To find the strain along [100] under uniaxial stress that brings the minimum direct gap of BiI (C2/m) to 1.14 eV (within 0.01 eV), a series of GLLB-SC calculations was run in GPAW. All geometries come from an earlier relaxation with PBE+D3(BJ). Runs are available only at 0, +1, +2 and +3 %.

Starting at 0 % yields 1.03 eV. Too low at the extreme setting means every candidate left lies on one side of it. The next run uses +1 % and returns 1.09 eV.

Drawing a straight line through the last two results puts the target near +1.8 %. At +2 %, the nearest setting available, the result is 1.14 eV. This lies within tolerance of the target of 1.14 eV, and the search ends after three runs.